Selecting one of the crystals that contain nickel by its density

Out of 10 crystals that contain nickel we seek one whose density is 12.619 g/cm³ to within 0.200 g/cm³, computing the density for one candidate at a time with EAM in LAMMPS.

For every candidate, the mean atomic mass is known in advance:

| candidate | structure | mean atomic mass (u) |
|---|---|---|
| Ni2Cu | I4/mmm | 60.3 |
| Ni3Pt | P4/mmm | 92.8 |
| Fe2Ni3 | P-3m1 | 57.6 |
| Al2Ni3Pt3 | Pmmm | 101.9 |
| Co2Ni2Cu3Pd | Pmm2 | 66.5 |
| Co2NiW3 | P-3m1 | 121.3 |
| CoNi8 | I4/mmm | 58.7 |
| FeCoNiPt | R3m | 92.1 |
| FeNi3Pt4 | P-4m2 | 126.5 |
| NiPd | I4_1/amd | 82.6 |

For crystals that contain nickel, earlier results suggest that the mean atomic mass and the density mostly rise together. Candidates with a higher mean atomic mass are therefore expected to have a higher density.

Candidate 1 is Fe2Ni3, giving 8.754 g/cm³. Since the value is too low, the next crystal should have a higher mean atomic mass. The choice is Ni3Pt, at 92.8 u, and it yields 13.256 g/cm³. Joining the last two results by a straight line gives a mean atomic mass of roughly 87.8 u for the target. The nearest candidate left is FeCoNiPt (92.1 u), and it gives 12.757 g/cm³. With this the search is complete. This crystal meets the target of 12.619 g/cm³ within the tolerance.